Which of 10 crystals that contain oxygen had a volume per atom of 15.4 Å³, within 0.3 Å³? We calculated one candidate after another with PBE in VASP 6.6.1. The mean atomic mass was already known for each candidate and is listed below.

| candidate | structure | mean atomic mass (u) |
|---|---|---|
| Ni2CuO3 | I4/mmm | 38.2 |
| BaTiO3 | R3m | 46.6 |
| CdSb2O4 | F-43m | 60.0 |
| ZnGa2O2 | P6/mmm | 47.4 |
| Ga2SnO4 | P6_322 | 46.0 |
| Cu3OF3 | Pm-3m | 37.7 |
| La2Y2O | P4/mmm | 94.3 |
| LiNbO3 | R3c | 29.6 |
| BaTiO3 | Pm | 46.6 |
| NiO | R-3m | 37.3 |

Earlier results for crystals that contain oxygen showed that those with a higher mean atomic mass mostly had a larger volume per atom, and this guided the choice. The first candidate was LiNbO3, with a volume per atom of 10.9 Å³. The result was below the target, so Ga2SnO4 came next, at a higher mean atomic mass of 46.0 u. It gave 15.4 Å³. This crystal was the one sought, which ended the search.